We want to know at which biaxial strain in the (001) plane the mean nearest-neighbour distance of IrO2 (rutile) reaches 1.9478 Å, within 0.0010 Å. We answer this with PET-OMat-S calculations in UPET. Runs are available at -2.25, -1.5, -0.75 and 0 % and at no other settings.

We begin at 0 % and obtain 1.9756 Å. The value obtained so far is too high. Since stretching a crystal usually moves its atoms apart, the next run uses -0.75 %, which gives 1.9667 Å.

A straight line through the last two runs reaches the target at about -2.34 %. The nearest available setting is -2.25 %, which gives 1.9485 Å. That is within the tolerance, and the search stops here, after three runs in total.